**Searching among crystals that contain cadmium for a chosen band gap**

Which of 10 crystals that contain cadmium reaches a band gap of 0.60 eV, within 0.10 eV? To answer this, I computed the band gap of one candidate at a time with r2SCAN in VASP 6.6.1. Before these calculations, I had relaxed all structures with PBEsol.

For all candidates the mean atomic mass is available beforehand. I list it in the following table.

| candidate | structure | mean atomic mass (u) |
|---|---|---|
| Zn2Cd2TeSe3 | Pm | 90.01 |
| Mg3CdS4 | P-6m2 | 39.20 |
| Cd2SiO4 | spinel | 45.27 |
| In8CdAu | C222 | 122.79 |
| Eu2ZnCd | P4/mmm | 120.43 |
| VCd2BO6 | R3 | 38.26 |
| Cd4HgSe2S3 | R3m | 90.44 |
| CdSn2Pb3Te6 | Cmmm | 144.75 |
| Cd2SiSnO6 | R3 | 46.76 |
| MgCdS2 | P3m1 | 50.21 |

Within crystals that contain cadmium, earlier calculations show that the band gap mostly moves against the mean atomic mass, such that a higher mean atomic mass means a smaller band gap. The search followed this trend.

I began with Zn2Cd2TeSe3 and found a band gap of 1.31 eV. The result lies above the target, which calls for a higher mean atomic mass. I took Eu2ZnCd, at 120.43 u, and its calculation gave 0.00 eV. Since the result is below the target, the next candidate was Cd4HgSe2S3, with a lower mean atomic mass of 90.44 u. This gave 0.57 eV. With this result inside the tolerance, I identified this crystal as the one sought.